## Volume per atom of Ba2HfS4 (I4/mmm) as a function of biaxial strain in the (001) plane

The aim is to find the biaxial strain in the (001) plane at which Ba2HfS4 (I4/mmm) has a volume per atom of 26.891 Å³, within 0.060 Å³. Method: r2SCAN in the unnamed plane-wave code. Calculations can be done at -2.25, -1.5, -0.75 and 0 % and at no other setting.

Starting at 0 % gives 27.619 Å³. So far the result is too high. Because stretching a crystal usually gives it more volume, the search moves to -1.5 %, which gives 27.016 Å³. The step helped but not enough. Going further, to -2.25 %, gives 26.715 Å³. No setting meets the target. -2.25 % and -1.5 % are neighbours, and the target lies between their results, but neither is within the tolerance. The closest is -1.5 %, with 27.016 Å³. A straight line between the two results reaches 26.891 Å³ at about -1.81 %.

Below are the runs in sequence, as described above.

| strain (%) | volume per atom (Å³) |
|---|---|
| 0 | 27.619 |
| -1.5 | 27.016 |
| -2.25 | 26.715 |